The question is which pressure gives TaVN2 (P4/mmm) a Fermi velocity of 4.967 ×10⁵ m/s, within 0.008 ×10⁵ m/s. Runs at several settings with PW91 in Quantum ESPRESSO answer it. All geometries had been relaxed with PBEsol prior to the calculations reported here. For reference, the available settings are 0, 2.5, 5 and 10 GPa, and no others.

At 0 GPa, the first calculation yields 4.816 ×10⁵ m/s. Since the first run already used the outermost setting and fell short, only one side of the range is left to try. With 2.5 GPa, the value comes out at 4.857 ×10⁵ m/s. A straight line through the last two runs reaches the target at about 9.2 GPa. The nearest available setting is 10 GPa, which gives 4.972 ×10⁵ m/s. With this, the target of 4.967 ×10⁵ m/s is reached within the tolerance, and no further runs are needed.